Runs with PET-MAD-S 1.6 in UPET 0.3.1 are used to find the share of P replaced by As at which Zn3Sn2PbP6 (P-4m2) reaches a density of 5.43 g/cm³. A deviation of up to 0.05 g/cm³ is accepted. The settings available for runs are 0, 33.3, 50, 83.3 and 100 %, and no others.

We start at 83.3 %. The result is 5.72 g/cm³. This lies above the target. A second run at 100 % should show which way to go. It yields 5.86 g/cm³. A linear estimate from the last two runs points to about 49 %. We run at 50 %, the closest setting available. The result is 5.43 g/cm³. The tolerance is met, so the search ends. It took three runs in total.